For Cs2RbI3 (I4/mmm), which strain along [001] under uniaxial stress brings the volume per atom to 53.955 Å³, within 0.100 Å³? We calculate it with PBE+D3(BJ), using GPAW 26.7.0. Any run has to use one of -1.5, 0, +1.5 and +3 %. Settings in between are not available.

We start at 0 % and get 54.698 Å³. We are too high at the moment. We know that stretching a crystal usually gives it more volume. That points to −1.5 %, which gives 53.996 Å³. That is inside the tolerance. No further runs are needed.